The biaxial strain in the (0001) plane is varied until the minimum direct gap of Ba2LaTaO6 (R-3) equals 3.351 eV to within 0.020 eV. Each run is a calculation with PBE in SIESTA. The set of admissible settings is restricted to 0, +1, +2 and +3 %.

The search begins at 0 %, where the result is 3.667 eV. With the first run placed at the limit of the range and its value above the target, the choice of direction is fixed. The workflow proceeds to +1 %, for which the result is 3.635 eV.

The direction of the last step was correct, though the target was not yet reached. A run at +3 %, further along, yields 3.346 eV. As this lies within the tolerance, the search terminates here.